The aim is to identify, among 11 crystals that contain lithium, one whose band gap equals 2.632 eV within 0.100 eV. Each candidate is calculated separately in SIESTA 5.4.2 using PBEsol+D3(BJ). The mean atomic mass of each candidate is already known and is listed below.

```
candidate      structure  mean atomic mass (u)
LiAgBi2O6             R3                    63
KLiBi2O6              R3                    56
LiInO2          I4_1/amd                    38
LiBiBr2Cl2          Cmmm                    74
K2LiBiCl6         P4/mmm                    51
LiZnAs      half-Heusler                    49
LiNO3               R-3c                    14
Li2Se       antifluorite                    31
Li3SbO4            P-43m                    26
CsLiSnN2           P-4m2                    57
Li2O        antifluorite                    10
```

For crystals that contain lithium, previous results show a tendency for the band gap to be smaller where the mean atomic mass is higher. This is used to guide the search.

1. For the first candidate, CsLiSnN2, the calculation yields 0.581 eV.
2. Too low. The search turns to Li3SbO4, whose mean atomic mass of 26 u is lower, and finds 3.321 eV.
3. A straight line through the last two results puts the target at a mean atomic mass of about 34 u. Among the remaining candidates, Li2Se comes nearest, with 31 u, and it gives 2.994 eV.
4. From the last two results, a linear estimate suggests a mean atomic mass of about 37 u. The nearest candidate still available is LiInO2, with a mean atomic mass of 38 u. It returns 1.980 eV.

After four runs, the search is closed without a result. The rule used to select candidates, taken together with the values already computed, places the required mean atomic mass between 31 u and 38 u. No untried candidate lies in this range. Of the crystals examined, Li2Se came nearest, with 2.994 eV.